Calculations with Quantum ESPRESSO 7.5 at the PBEsol level were carried out candidate by candidate to find which of 9 crystals that contain aluminium has a minimum direct gap of 0.6 eV within 0.1 eV.

Table entries below give the volume per atom of each candidate as known from earlier calculations.

```
candidate   structure  volume per atom (Å³)
AlGa2Sb2As     C222_1                  26.5
Al5GaP4N2          Cm                  16.6
ScAlN2         Pca2_1                  11.6
AlGaInN3           Cc                  12.2
GaAl3As4        P-4m2                  22.9
Al2GaBN4         Pmm2                   9.4
ZnAlGaO4         Imma                   9.9
AlGa3In2N6       P31m                  12.4
BaTiAl2O6       I-42m                  10.5
```

For crystals that contain aluminium, earlier results indicate that the minimum direct gap is mostly smaller where the volume per atom is larger. We use this to guide the choice.

Calculated first, ZnAlGaO4 has a minimum direct gap of 3.2 eV.

Being too high, this led us to a candidate with a larger volume per atom, namely AlGa2Sb2As (26.5 Å³), for which the calculation gives 0.4 eV.

The value lies below the target, and the next candidate, GaAl3As4, has a smaller volume per atom of 22.9 Å³. It yields 1.3 eV.

The search therefore concludes without finding a suitable crystal. According to the guiding rule and the values obtained so far, the volume per atom of the wanted crystal should lie between 22.9 Å³ and 26.5 Å³, but every untried candidate lies outside this window. The nearest value, 0.4 eV, was found for AlGa2Sb2As.